Among 11 crystals that contain zinc, the search looks for one with a Debye temperature of 299.0 K (within 6.0 K). Each candidate is calculated separately with Stillinger-Weber in LAMMPS 22 Jul 2025. Previous calculations provide the mean nearest-neighbour distance of each candidate. They are summarised in the table below.

```
candidate   structure  mean nearest-neighbour distance (Å)
ZnHg4Se5          R3m                               2.5719
ZnCd3Te3S        Amm2                               2.6282
ZnCd4HgS6          Pm                               2.4651
Zn5Te4Se          I-4                               2.5551
Zn3Cd5SeS7        R3m                               2.4318
Zn5TeSeS3         R3m                               2.3983
Zn5Hg2TeS6        R3m                               2.4026
ZnHg2Te2S        Imm2                               2.5976
Zn5Se4S         I-4m2                               2.4275
Zn4CdSeS4         R3m                               2.3734
Zn5Se2S3        I-4m2                               2.3813
```

Among crystals that contain zinc, earlier results suggest that the Debye temperature mostly falls as the mean nearest-neighbour distance rises. The search uses this to choose the next candidate. The first candidate is ZnHg2Te2S, and its Debye temperature comes out as 166.2 K. Too low, so the next choice is Zn5Hg2TeS6, whose mean nearest-neighbour distance is smaller (2.4026 Å). The result is 286.3 K. Drawing a straight line through the last two points gives a mean nearest-neighbour distance of roughly 2.3820 Å for the target, and the nearest remaining candidate, Zn5Se2S3 (2.3813 Å), yields 298.7 K. It matches the target of 299.0 K, so the search ends here.